For a set of 11 films that contain lead, the task is to find one with an electron affinity of 2.929 eV, within 0.060 eV. Candidates are calculated one by one with HSE06@PBE in GPAW. The calculations used crystal structures that had been relaxed beforehand with PBEsol. For each candidate, the band gap was already available from earlier calculations:

```
candidate        crystal structure                     film  band gap (eV)
PbClF(100)                  P4/nmm                    4.1 Å          4.843
BaPbTe2(110)                     –  10 Å, Pb at the surface          1.249
Pb2SeS(110)                 P4/mmm                   12.0 Å          1.358
PbF2(111)                 fluorite                    3.4 Å          4.896
CdPbSe2(11-20)                R-3m                    8.3 Å          1.614
CaPbF4(010)                 P2_1/m                    3.8 Å          6.485
Pb5Te2Se3(100)                C2/m                   12.7 Å          1.358
Pb3TeSeS(11-20)               P3m1                    8.7 Å          1.617
Ba3Pb2S5(110)                    –  11 Å, Pb at the surface          1.289
WPbO4(001)                  I4_1/a                   11.9 Å          4.272
GePbSe2(110)                     –   9 Å, Ge at the surface          1.133
```

Earlier results for films that contain lead show that those with a larger band gap mostly have a smaller electron affinity. This was used to guide the choice of the next candidate. Pb5Te2Se3(100) is calculated first, with a result of 3.700 eV. Since the value is too high, the next candidate is WPbO4(001), with a larger band gap of 4.272 eV. Its result is 3.597 eV. Too high, so a crystal with a larger band gap is tried: CaPbF4(010), at 6.485 eV, which gives 1.593 eV. A linear estimate from the last two results points to a band gap of about 5.010 eV. The closest remaining candidate is PbF2(111), with 4.896 eV, which gives 2.951 eV. The result matches the target of 2.929 eV within the tolerance, so this crystal is the one sought.